We want a crystal with a formation energy of -0.44 eV/atom, give or take 0.10 eV/atom, from a set of 11 crystals of space group F-43m that contain tin. Each candidate gets its own PBEsol calculation in VASP 6.6.1. Earlier calculations give the volume per atom for each candidate:

| candidate | volume per atom (Å³) |
|---|---|
| LiCdPtSn | 17.225 |
| LiMgPdSn | 16.597 |
| CaHfTiSnO6 | 12.557 |
| NbNi4Sn | 12.798 |
| SrHfTiSnO6 | 12.747 |
| LiMgPtSn | 16.503 |
| Na2AuSn | 20.963 |
| BaHfTiSnO6 | 13.105 |
| BaCoWSnO6 | 12.610 |
| KLaHfSnO6 | 13.446 |
| ZrHfSnPbO6 | 13.975 |

Among crystals of space group F-43m that contain tin, a larger volume per atom has mostly gone with a higher formation energy in earlier results. That guides the choice here.

The search opens with Na2AuSn, whose formation energy is -0.27 eV/atom. That is above the target. A crystal with a smaller volume per atom should help, so LiCdPtSn (17.225 Å³) is next, giving -0.50 eV/atom. This is the crystal we were looking for, so the search stops here.